The task was to identify which of 14 crystals of four elements has a bulk modulus of 152 GPa within 7 GPa. The bulk modulus was computed successively for individual candidates with PET-OMAD-S in UPET 0.3.1. The following table gives the volume per atom of the candidates, taken from earlier calculations.

```
candidate    structure  volume per atom (Å³)
MgZn3W4N8         C2/m                   9.8
Zn7HgTe2Se6       Amm2                  24.5
MgZn3Hg2Se6         Cm                  25.0
ZnCu2PbS4       Pmn2_1                  20.1
Mg2AlAgTe4       I-42m                  31.6
Ti2TaNbSi8        Amm2                  14.2
W2MoSi4Ge2        Fmm2                  13.9
LiIn2BiSe2       I-4m2                  29.5
SrLi3GaTe4       P-43m                  30.8
TiMoSeS           P3m1                  15.0
YScGaAu          P-43m                  20.4
Al2InSbN2        I-4m2                  16.9
AlIn2SbP2        I-4m2                  26.2
Zr8TeSe3N8        Imm2                  15.3
```

For crystals of four elements, earlier results indicate that the bulk modulus is mostly lower where the volume per atom is larger. The search made use of this relation.

For AlIn2SbP2, the first candidate, the calculation yields 61 GPa.

The value lies below the target. The next candidate, Al2InSbN2, has a smaller volume per atom of 16.9 Å³ and gives 104 GPa.

As the result falls short of the target, we turned to a crystal with a smaller volume per atom, namely W2MoSi4Ge2 (13.9 Å³), which yields 202 GPa.

Linear estimation from the two most recent results points to a volume per atom of about 15.4 Å³. Among the remaining crystals, Zr8TeSe3N8, with 15.3 Å³, is closest and gave 150 GPa.

As this value matches the target within the tolerance, the search ends with this crystal, after four runs in total.